### Biaxial strain in the (0001) plane required for a target minimum direct gap in GaN (wurtzite)

The aim was a minimum direct gap of 2.606 eV for GaN (wurtzite), with a tolerance of 0.004 eV, reached by varying the biaxial strain in the (0001) plane. All runs were done in GPAW at the r2SCAN+D3(BJ) level. Structural relaxation had been done beforehand with PBEsol. Runs were available for -2.25, -1.5, -0.75 and 0 %, and only for these.

A first run was made at 0 %. It gave 2.524 eV. The first run used a setting at one end of the range and gave a value that was too low. The search therefore moved to the only side left and tried -1.5 %, which gave 2.589 eV. A further step in the same direction, to -2.25 %, gave 2.604 eV. This was within the tolerance, and the search ended after three runs.